To find the biaxial strain in the (001) plane that gives RbI (CsCl type) a maximum zone-centre phonon frequency without LO shift of 66 cm⁻¹ within 1 cm⁻¹, I ran PBEsol calculations in ABINIT. Settings other than -2, -1, 0, +1 and +2 % cannot be run.

Run one, at +1 %: 60 cm⁻¹.

The value lies below the target. To learn which way to go, a second run was made at +2 %, giving 56 cm⁻¹.

Since that step went the wrong way, the next setting is -1 %, on the other side, giving 66 cm⁻¹.

That is close enough to 66 cm⁻¹, so no further runs are needed.